### Adjusting thickness of a film with (010) faces to reach a target mean nearest-neighbour distance in Ga (Cmce)

We want the thickness of a film with (010) faces at which Ga (Cmce) has a mean nearest-neighbour distance of 2.632 Å, to within 0.003 Å. The runs below use PBE in GPAW 26.7.0. For this question, the choice is limited to 3.9, 7.7, 11.6 and 15.5 Å, since those are the only settings at which runs are possible.

Starting at 11.6 Å, we obtain 2.648 Å. The value is above the target. With only one point we cannot tell the direction, so we try 7.7 Å, which gives 2.679 Å. The last step went the wrong way, so the next run is at 15.5 Å, on the other side. It gives 2.632 Å. That result is close enough to the target, and the search ends.